**Finding the share of Cd replaced by Hg that gives CdCN2 (R-3m) the right volume per atom**

This search looks for the share of Cd replaced by Hg that brings the volume per atom of CdCN2 (R-3m) to 13.260 Å³, to within 0.050 Å³, using PBEsol in SIESTA. Because runs can only be performed at 0, 33.3, 66.7 and 100 %, the question comes down to choosing among these settings.

The first run, at 100 %, gives 13.984 Å³. The search began at the edge of the range, where the result turned out too high. That narrowed the options to settings on one side only, and the following run, with 66.7 %, gives 13.712 Å³. Fitting a straight line to the last two points puts the target near 11 %. At 0 %, the nearest setting available, the result is 13.163 Å³. With the target caught between 0 % and 66.7 %, a run at 33.3 % is the natural next step. It yields 13.432 Å³. In the end no setting hits the mark. The neighbouring settings 0 % and 33.3 % give results that bracket the target of 13.260 Å³, yet neither falls within the tolerance. The closer of the two is 0 %, at 13.163 Å³, and a straight line between the two results would reach the target at roughly 12 %.